### Status of the search among crystals with the rock-salt structure that contain sulfur for a wanted formation energy

This search covers 8 crystals with the rock-salt structure that contain sulfur. The target is a formation energy of -2.208 eV/atom, with a tolerance of 0.080 eV/atom, and I calculate the candidates singly with PBE in VASP. Here are the known values of the volume per atom for the candidates, taken from earlier calculations.

| candidate | volume per atom (Å³) |
|---|---|
| PdS | 16.1 |
| HfS | 17.2 |
| BaS | 33.6 |
| BeS | 12.4 |
| EuS | 24.9 |
| GeS | 20.0 |
| CdS | 20.8 |
| SrS | 27.8 |

Among crystals with the rock-salt structure that contain sulfur, earlier results show that a larger volume per atom mostly goes with a lower formation energy. I let this guide which candidate to try. The first candidate is HfS, with a formation energy of -1.111 eV/atom. The value is above the target. I therefore chose EuS, with its larger volume per atom of 24.9 Å³, and got -2.178 eV/atom. This crystal is the one that matches the target of -2.208 eV/atom, so the search is complete.